For TiNbW2C4 (Pmm2), the pressure giving a volume per atom of 10.12 Å³ (within 0.03 Å³) is determined by a series of SevenNet-l3i5 runs in SevenNet 0.13.0. Calculations are available for 0, 5, 10 and 15 GPa only.

A first run at 0 GPa gives 10.74 Å³. The result is too high, and pressure lowers the volume per atom. The next setting is therefore 10 GPa, for which 10.31 Å³ is obtained. A straight line through the last two runs reaches the target at about 14.4 GPa. The nearest available setting, 15 GPa, gives 10.13 Å³. This result lies within the tolerance, so no further runs are made.